# Progress on finding a wanted band gap among crystals of space group P-3m1 that contain selenium

We calculate the band gap of 9 crystals of space group P-3m1 that contain selenium one by one with G0W0@PBE in VASP 6.6.1 until one reaches 1.190 eV within 0.050 eV. A relaxation with PBE+D3(BJ) provides the crystal structures for these calculations.

The table below lists the mean atomic mass of each candidate, which is already known.

| candidate | mean atomic mass (u) |
|---|---|
| HfPtSe2S2 | 99 |
| GaInSeS | 74 |
| Al2Se3 | 58 |
| Ga2SeS | 63 |
| GaInSe2 | 86 |
| Al2SeS | 41 |
| HfSnSe4 | 102 |
| W2SeS3 | 90 |
| Ga2TeSe | 87 |

The search relies on earlier results for crystals of space group P-3m1 that contain selenium, in which a higher mean atomic mass mostly comes with a smaller band gap.

For Ga2TeSe, the first candidate, we get 0.982 eV.

The result is too low, so we move to a crystal with a lower mean atomic mass: GaInSeS, with 74 u. It gives 1.423 eV.

By linear estimate from the last two results, the target lies near a mean atomic mass of 81 u. The closest remaining candidate, GaInSe2 at 86 u, gives 1.165 eV.

This crystal meets the criterion, and the search closes.